The biaxial strain in the (001) plane at which the band gap of LiZnAs (half-Heusler) reaches 0.589 eV, within 0.005 eV, is sought here by calculations with LDA in Elk. Prior to these calculations, the structures were relaxed with PBEsol. The settings considered here are restricted to -3, -2, -1 and 0 %.

Starting at 0 %, the calculation gives 0.549 eV. The first calculation used the setting at one end of the range and gave a value below the target. The search was accordingly restricted to the remaining side, where -1 % yielded 0.588 eV. This lies within the tolerance, and the search was concluded after two runs.